At which strain along [11-20] under uniaxial stress does the minimum direct gap of LaAlO3 (R-3c) reach 3.840 eV, within 0.020 eV? Runs with PBE in VASP answer this. Geometries come from a prior relaxation with PBEsol. Runs are restricted to 0, +0.75, +1.5 and +2.25 %, and the search is confined to these settings.

A first run at 0 % yields 4.070 eV. The opening run, at the extreme setting, gave a value above the target. That leaves settings on a single side, and +1.5 % came next, with a result of 3.796 eV. With the target between the results at 0 % and +1.5 %, the run at +0.75 % follows and gives 3.846 eV. Since the result is within the tolerance, the search ends.

For reference, the runs described so far are listed below in the order of their execution.

| strain (%) | minimum direct gap (eV) |
|---|---|
| 0 | 4.070 |
| 1.5 | 3.796 |
| 0.75 | 3.846 |